Selecting among crystals that contain selenium by minimum direct gap

Which of the 14 crystals that contain selenium has a minimum direct gap of 1.81 eV? A result within 0.07 eV is accepted, and the minimum direct gap is obtained for each candidate separately from PBE calculations in SIESTA 5.4.2. The calculations were performed on structures previously relaxed with r2SCAN. For all candidates, the mean atomic mass is known in advance. The values are as follows.

| candidate | structure | mean atomic mass (u) |
|---|---|---|
| Zn5Te4Se | R3m | 91.6 |
| NaLiSb2Se4 | Pmm2 | 73.7 |
| Pb4TeSeS2 | I-4m2 | 137.4 |
| BaSe2 | C2/c | 98.4 |
| Mg3Zn3SeS5 | P3m1 | 42.4 |
| Pb6SeS5 | C2/m | 123.5 |
| Zr3HfSe8 | P-43m | 90.3 |
| CdPbSe2 | I4/mcm | 119.4 |
| Zn2SeS | P3m1 | 60.4 |
| Sc2GeTe2Se2 | I-4m2 | 82.2 |
| NaHSeO4 | P2_1/c | 23.9 |
| RbBSe3 | P2_1/c | 66.6 |
| K6ZnSe4 | P6_3mc | 56.0 |
| Zn5TeSe2S2 | Imm2 | 67.7 |

For crystals that contain selenium, earlier results indicate that the minimum direct gap is mostly smaller where the mean atomic mass is higher. This trend is used in choosing the next candidate. For Sc2GeTe2Se2, taken first, the minimum direct gap comes out as 0.51 eV. A value below the target calls for a crystal with a lower mean atomic mass. The choice falls on Mg3Zn3SeS5 (42.4 u), which yields 2.09 eV. The linear estimate from the last two results is a mean atomic mass of about 49.5 u. Since K6ZnSe4, at 56.0 u, is the closest candidate remaining, it is calculated next, giving 1.82 eV. This crystal is therefore the one sought, and the search is ended.